The task is to find which of 12 crystals that contain ruthenium has a volume per atom of 13.352 Å³, to within 0.200 Å³. The volume per atom is calculated for one candidate at a time with LAK in VASP 6.6.1. Each candidate's mean atomic mass is known in advance, as shown here.

| candidate | mean atomic mass (u) |
|---|---|
| IrRu (R-3m) | 146.64 |
| Ti2RuMo (Heusler) | 73.19 |
| RuMoN2 (P6_3/mmc) | 56.26 |
| Ta3Ru (Fm-3m) | 160.98 |
| TaRu (CsCl type) | 141.01 |
| NiRu3 (Pmm2) | 90.48 |
| BaSrRu2O6 (P4/mmm) | 52.31 |
| TaRuBi (half-Heusler) | 163.67 |
| RuSi2 (fluorite) | 52.41 |
| VRu (CsCl type) | 76.01 |
| NiIrRu2 (P2/m) | 113.26 |
| Al4Ru3Os (Im-3m) | 75.17 |

In crystals that contain ruthenium, earlier calculations show the volume per atom tending to be larger when the mean atomic mass is higher. Candidates are chosen with this in mind.

1. The first calculation, for TaRu, yields 16.349 Å³.
2. The value exceeds the target. We therefore moved to NiRu3, whose mean atomic mass is lower at 90.48 u, and obtained 13.403 Å³.

That identifies the crystal sought. The search is complete after two runs.